The aim of this search is an electronic permittivity of 6.19 within 0.10 among 8 crystals of three elements. The electronic permittivity of each candidate was calculated individually with LDA in Quantum ESPRESSO.

The minimum direct gap of each candidate is known from earlier calculations and is listed below.

```
candidate                  minimum direct gap (eV)
ScInN2 (P3m1)                                  1.6
LaClO (P4/nmm)                                 3.8
BaTiO3 (cubic perovskite)                      1.9
KLaO2 (R-3m)                                   3.6
BaTiO3 (R3m)                                   2.4
SrTiO3 (I4/mcm)                                2.0
AlB2N3 (P6_3mc)                                5.0
KHF2 (I4/mcm)                                  7.3
```

Among crystals of three elements, a larger minimum direct gap has mostly gone with a lower electronic permittivity in earlier results, and I chose candidates accordingly. Starting with SrTiO3, I obtain 6.32. To bring the result down, I turned to BaTiO3 (R3m), which has a larger minimum direct gap of 2.4 eV. Its result is 6.20. With this result, the crystal meets the target value 6.19, and no further candidates were needed.